### Matching the mean nearest-neighbour distance of SiC (zinc blende) to a target value through the strain along [001] under uniaxial stress

The strain along [001] under uniaxial stress at which the mean nearest-neighbour distance of SiC (zinc blende) reaches 1.846 Å, within 0.001 Å, is sought by calculations with Tersoff in LAMMPS. Calculations are available for -2.4, -1.2, 0, +1.2 and +2.4 % only.

Starting at 0 %, a value of 1.853 Å is obtained. It is known that stretching a crystal usually moves its atoms apart. As the current value is too high, −1.2 % is run next and gives 1.849 Å.

A linear estimate from the last two runs places the target at about −2.1 %, so the nearest available setting, −2.4 %, is used. It gives 1.846 Å. The target of 1.846 Å is met within the tolerance, and the search is stopped.